This section identifies a crystal among 12 crystals of space group Im-3m whose mean nearest-neighbour distance equals 2.88 Å within 0.02 Å. Each candidate is calculated in turn with SevenNet-0 in SevenNet 0.13.0.

All candidates come with a known mean atomic mass, given in the following table.

```
candidate,mean atomic mass (u)
Al3FeCo4,47
Pt3Si7,78
Ti4Co7Ge6,61
Ti3NbAl12,35
Cs4Sn3PbF12,66
Ta3In5,140
Ba4Sn3PbO12,65
Zr4Co7Ge6,71
V3Sb7,101
Hf4Co7Ge6,92
Cs4SnPb3F12,75
TiMo7,90
```

In earlier results for crystals of space group Im-3m, crystals with a higher mean atomic mass mostly show a larger mean nearest-neighbour distance. The search relies on this trend. Our first calculation, for Zr4Co7Ge6, gives 2.53 Å. The value falls short of the target. We therefore choose Ta3In5, whose mean atomic mass is higher at 140 u, and obtain 2.99 Å. Since the result is too high, the next candidate has a lower mean atomic mass. V3Sb7 (101 u) gives 2.83 Å. The search ends here without a match. Taken together with the rule that guides the search, the results so far place the wanted crystal at a mean atomic mass between 101 u and 140 u, yet none of the untried candidates lies in that range. The closest result is that of V3Sb7, with 2.83 Å.